## On the share of C replaced by Si required for a prescribed volume per atom of Ta3Nb2C5 (Immm)

Calculations with PBEsol in VASP 6.6.1 are used to find the share of C replaced by Si at which the volume per atom of Ta3Nb2C5 (Immm) is 15.2 Å³, within 0.3 Å³. The available runs are restricted to 0, 40, 60, 80 and 100 %, and no intermediate settings can be computed.

The initial run is made at 100 % and yields 16.6 Å³. The search began at an extreme of the available settings. The value obtained there was too high, which leaves only settings on one side. Of these, 80 % is taken next and gives 15.3 Å³. With 15.3 Å³ at 80 %, the target of 15.2 Å³ is met, after two runs.